Among 14 films with (11-20) faces that contain selenium, we look for a band gap of 3.3 eV, allowing a tolerance of 0.1 eV. The band gap is computed with r2SCAN in VASP 6.6.1, one candidate at a time.

As a starting point, the table below gives the mean nearest-neighbour distance of each candidate, taken from earlier calculations.

```
candidate,crystal structure,film,mean nearest-neighbour distance (Å)
MgCd2Te2Se(11-20),P3m1,6.7 Å,2.673
MgHgTeSe(11-20),R3m,4.4 Å,2.595
MgBeSe2(11-20),P3m1,5.8 Å,2.268
MgPbSe2(11-20),R-3m,8.1 Å,2.637
Cd2TeSe(11-20),P3m1,6.7 Å,2.658
Pb2SeS(11-20),R-3m,4.3 Å,2.742
GeSnTeSe(11-20),R3m,4.2 Å,2.675
Sn2Pb3Se4S(11-20),R3m,8.5 Å,2.768
ZnCdSe2(11-20),P3m1,6.2 Å,2.460
Ca3SeS2(11-20),P-6m2,8.0 Å,2.730
InAgSe2(11-20),R-3m,7.9 Å,2.478
Cd2SeS(11-20),R-3m,7.8 Å,2.589
ZnCd4Te4Se(11-20),R3m,4.5 Å,2.657
Sn2TeSe(11-20),R-3m,8.7 Å,2.822
```

Earlier results for films with (11-20) faces that contain selenium show that those with a larger mean nearest-neighbour distance mostly have a smaller band gap. This tendency guides the choice among the candidates. The first candidate is ZnCdSe2(11-20), with a band gap of 2.4 eV. With the result below the target, we continue with MgBeSe2(11-20), whose mean nearest-neighbour distance is smaller at 2.268 Å. It gives 3.3 eV. This crystal is therefore the one that was sought, and the search ends after two runs.